**Adjusting share of Zn replaced by Mg to reach a set effective hole mass for Zn2CdO3 (R3)**

Question: at which share of Zn replaced by Mg does the effective hole mass of Zn2CdO3 (R3) reach 0.99 mₑ, within 0.05 mₑ? Answered by calculations with mBJ in VASP 6.6.1. All structures had been relaxed with r2SCAN prior to the calculations. Settings that can be run are limited to 0, 25, 50 and 75 %.

Run 1, at 25 %, gives 1.26 mₑ.

Result too high, direction unknown from one point. Run at 50 % gives 1.67 mₑ.

Straight-line estimate: 9 %. Next run at the nearest available setting, 0 %. Result 0.96 mₑ.

The target was 0.99 mₑ, and this result is within tolerance. Done.